## Looking for the strain along [11-20] under uniaxial stress that gives AlN (wurtzite) the wanted minimum direct gap

At which strain along [11-20] under uniaxial stress does the minimum direct gap of AlN (wurtzite) come to 5.555 eV, give or take 0.009 eV? We answer this with G0W0@PBE runs in ABINIT. Structures come from an earlier relaxation with PBE. The available settings are limited to -2.25, -1.5, -0.75 and 0 %, and the answer must be sought among these.

We started at 0 % and got 5.499 eV. First run was at the edge of the available settings, and the value fell short. That leaves only settings on one side to try. Running -0.75 % next: 5.559 eV. -0.75 % does it, with 5.559 eV. That is two runs in total. Between the runs, interpolation gives about -0.700 % for exactly 5.555 eV.